**The lattice parameter a of Zr3MoN4 (Cmmm) as a function of pressure**

This section determines the pressure at which Zr3MoN4 (Cmmm) attains a lattice parameter a of 6.339 Å, within 0.004 Å, using MACE-MPA-0 calculations carried out in MACE 0.3.16. Calculations are available at 0, 3, 6 and 12 GPa and at no other settings.

The first run, at 0 GPa, gives 6.389 Å. So far the result is too high. It is known that pressure usually shortens the lattice parameters, and this points the search toward 6 GPa. The value there is 6.341 Å. That is close enough to the target of 6.339 Å, so no further run is needed.